**Search over biaxial strain in the (110) plane for a wanted volume per atom of MnFe2Ni9 (P4/mmm)**

For MnFe2Ni9 (P4/mmm), the biaxial strain in the (110) plane was sought at which the volume per atom equals 11.47 Å³, within 0.03 Å³. The answer was obtained from MEAM calculations in LAMMPS. Only -1.5, 0, +1.5 and +3 % are available as settings for these runs.

At 0 %, the first run gave 11.25 Å³.

Because the result so far was too low and stretching a crystal usually gives it more volume, +1.5 % was chosen next. It gave 11.47 Å³. With this result the target of 11.47 Å³ is reached within the tolerance, and the search was ended after two runs.